Finding the thickness of a film with (10-10) faces that gives CdTe (wurtzite) a chosen electron affinity

The question is which thickness of a film with (10-10) faces brings the electron affinity of CdTe (wurtzite) to 3.81 eV, within 0.03 eV. Calculations with PBE+D3(BJ) in GPAW 26.7.0 answer it. These calculations start from structures relaxed with PBEsol. The available settings are 4, 7.9, 11.9 and 15.9 Å. No others can be run.

Run one is at 4 Å. It gives 3.50 eV. The first setting lay at the edge of the range. The resulting value was too low. The search could only continue in one direction. It continued with 7.9 Å. The value there is 3.82 eV. This meets the target of 3.81 eV within the tolerance. The search stops after two runs.